Screening crystals of two elements for a prescribed quasiparticle mass enhancement

The question to be answered is which of 16 crystals of two elements has a quasiparticle mass enhancement of 1.27, within 0.06. The quasiparticle mass enhancement is calculated for one candidate at a time with PBEsol+DMFT in w2dynamics 1.1.5 on the bands of Quantum ESPRESSO 7.5. The crystal structures had been relaxed with r2SCAN before these calculations were made. The DMFT results are for the paramagnetic state at 600 K. Earlier calculations give the maximum lasting d-shell moment of the candidates, which is tabulated below.

| candidate | max. lasting moment of a d shell (μB) |
|---|---|
| Ni3Pt (Cu3Au type) | 0.3 |
| TiS (WC type) | 0.1 |
| TaRu3 (P6_3/mmc) | 0.1 |
| Ni3Si (Cu3Au type) | 0.1 |
| NbS (I4_1md) | 0.1 |
| Mo2C (CdI2 type) | 0.1 |
| Ti3Ga (Cu3Au type) | 0.2 |
| TiS (NiAs type) | 0.2 |
| TiAl5 (C2/m) | 0.3 |
| Ta2Co (I4/mcm) | 0.1 |
| Mo2P3 (P-6m2) | 0.1 |
| Ni4W (I4/m) | 0.1 |
| Fe3As (Pm-3n) | 1.8 |
| WMo (CsCl type) | 0.0 |
| VO (P-62m) | 1.4 |
| PtRh (P4/mmm) | 0.2 |

For crystals of two elements, earlier results indicate that the quasiparticle mass enhancement is mostly larger where the maximum lasting d-shell moment is larger. This trend is used in choosing the next candidate.

The first candidate is Ta2Co, and its quasiparticle mass enhancement is found to be 1.08. The value lies below the target. A candidate with a larger maximum lasting d-shell moment is therefore needed, and Ti3Ga, with 0.2 μB, is calculated, giving 1.26. The search is concluded here, as this crystal gives the required value.